Search among crystals of space group Pmmn for a given formation energy

We search 11 crystals of space group Pmmn for a formation energy of -0.538 eV/atom, within 0.100 eV/atom. One candidate is calculated at a time, with SevenNet-l3i5 in SevenNet. The table lists the mean atomic mass of each candidate. These values are already known.

| candidate | mean atomic mass (u) |
|---|---|
| KTa3O8 | 59 |
| NiPd | 83 |
| Hf2SiSnO8 | 53 |
| SrCu2O3 | 44 |
| NiPt | 127 |
| LiTa3O8 | 56 |
| Pb2SeS | 131 |
| Mg2Zn2OF6 | 28 |
| Nb2O5 | 38 |
| TaNbC2 | 74 |
| NaTa3O8 | 58 |

Earlier results for crystals of space group Pmmn show that those with a higher mean atomic mass mostly have a higher formation energy. This guides the choice.

First candidate: NiPt. Result: 0.029 eV/atom.

Above the target, so we move to a lower mean atomic mass. NiPd has 83 u and gives 0.050 eV/atom.

Against the rule of thumb, NiPd moved away from the target. Other factors than mean atomic mass matter too. We go on. We need a lower value and therefore a lower mean atomic mass. The next candidate, TaNbC2 (74 u), yields -0.583 eV/atom.

This crystal is the match. The search took three runs.